The aim here is to find at which biaxial strain in the (0001) plane the strain normal to the plane of WMoSe2S2 (P3m1) comes to 0.88 %, within 0.09 %. I answer this with r2SCAN+rVV10 calculations in the unnamed code. Calculations can be carried out only at the following settings: -2, -1, +1 and +2 %.

The first run, at -1 %, gave 0.44 %. Given that a crystal that is stretched in a plane usually gets thinner across it, and that the value so far was too low, the appropriate next setting was -2 %. At this setting I found 0.88 %. With this value inside the tolerance, I stopped the search after two runs in total.